Finding the biaxial strain in the plane normal to [111] that gives KMgF3 (cubic perovskite) a chosen energy above the undeformed crystal

For KMgF3 (cubic perovskite), we search for the biaxial strain in the plane normal to [111] that brings the energy above the undeformed crystal to 1.1 meV/atom, accepting any result within 0.3 meV/atom. All runs use PBEsol in the unnamed code. Runs are available at -2.5, -2, -1.5 and -1 % and at no other settings.

The search opens with a run at -2 %, which gives 5.0 meV/atom. The value obtained so far is too high. Since the energy rises as the crystal is deformed further, the next run uses -1 %, which gives 1.2 meV/atom. The result is close enough to the target of 1.1 meV/atom, and no further runs are needed.